The aim is to find, among 13 crystals that contain indium, a crystal with a band gap of 2.2 eV, to within 0.1 eV. Each candidate is calculated in turn with r2SCAN+D3(BJ)-ATM in the unnamed code.

Earlier calculations give the formation energy of each candidate:

| candidate | structure | formation energy (eV/atom) |
|---|---|---|
| In2SeS | Pmn2_1 | -0.70 |
| InOF | Fddd | -2.33 |
| GaInSb2 | Pmn2_1 | -0.20 |
| Al2InSbP2 | P3m1 | -0.41 |
| In4C3 | R-3m | 0.84 |
| Ga2In2Se3S | P3m1 | -0.68 |
| In5As4P | I-4 | -0.37 |
| Sc3Al3GaIn4BN12 | P3 | -0.95 |
| In2TeS | P3m1 | -0.56 |
| Ga3InTeSe3 | P3m1 | -0.58 |
| Sr2NbInO6 | Fm-3m | -2.90 |
| GaInSe3 | R32 | -0.56 |
| GaIn3Se4 | Cm | -0.65 |

Earlier results for crystals that contain indium show that those with a higher formation energy mostly have a smaller band gap. I use this to guide the choice.

Starting with Sc3Al3GaIn4BN12, I obtain 1.7 eV. That is too low, so I turn to a crystal with a lower formation energy: InOF, at -2.33 eV/atom. It gives 2.2 eV. It matches the target of 2.2 eV, and I stop after two runs.